Among 11 crystals of space group Imm2, which one has a formation energy of −2.68 eV/atom to within 0.10 eV/atom? We calculate the formation energy with PBEsol in Quantum ESPRESSO 7.5, taking one candidate at a time. We begin from the volume per atom of the candidates, taken from earlier calculations and given in the table that follows.

```
candidate  volume per atom (Å³)
Al3AsPN                   17.05
AlGaInSb3                 30.60
HfTiSi2O8                  9.64
NbNiPt                    14.16
Bi3N5                     14.98
TiTa2Al8W                 15.47
Ga3AsP2                   20.92
MgSiO3                     8.61
TaCrN2                     9.35
Al2GaBi2P                 27.48
CaMgCuO3                  11.11
```

We know from earlier results that, within crystals of space group Imm2, a larger volume per atom usually comes with a higher formation energy, and we let this guide the choice.

Our first calculation is for Al3AsPN, and the result is −0.57 eV/atom. To bring the value down, the next candidate is MgSiO3, with a smaller volume per atom, namely 8.61 Å³. Its result is −2.70 eV/atom. This value lies within the tolerance of the target, so this crystal is the one we were looking for.